We searched 10 films with (110) faces for an ionisation energy of 6.2 eV (within 0.1 eV). The ionisation energy of each candidate was computed in turn with LDA in GPAW.

We start from the mean nearest-neighbour distance values of the candidates, which earlier calculations have already provided.

```
candidate     crystal structure    film  mean nearest-neighbour distance (Å)
CsCl(110)             CsCl type  14.0 Å                                 3.41
CdSe(110)             rock salt   4.0 Å                                 2.56
BaS(110)              rock salt  17.8 Å                                 3.06
RbKCl2(110)              P4/mmm   6.3 Å                                 3.05
ZnTe(110)           zinc blende   8.5 Å                                 2.55
GaCuSe2(110)              I-42d   5.9 Å                                 2.34
ZrO2(110)              I4_1/amd   5.6 Å                                 1.94
AgGaS2(110)               I-42d   7.9 Å                                 2.29
ZrSiO4(110)            I4_1/amd   4.6 Å                                 1.72
TiPtGe(110)        half-Heusler   4.2 Å                                 2.43
```

In earlier results for films with (110) faces, candidates with a larger mean nearest-neighbour distance mostly had a lower ionisation energy, so we let the mean nearest-neighbour distance steer the search.

The first candidate is BaS(110), with an ionisation energy of 4.0 eV. Since the value is too low, the next candidate should have a smaller mean nearest-neighbour distance. We chose ZrO2(110), with 1.94 Å, and found 6.9 eV. The last two results, joined by a straight line, suggest a mean nearest-neighbour distance of about 2.21 Å. Among the remaining crystals, AgGaS2(110) with 2.29 Å is closest. Its result is 6.1 eV. This is close enough to 6.2 eV to satisfy the tolerance, and we take this crystal as the result.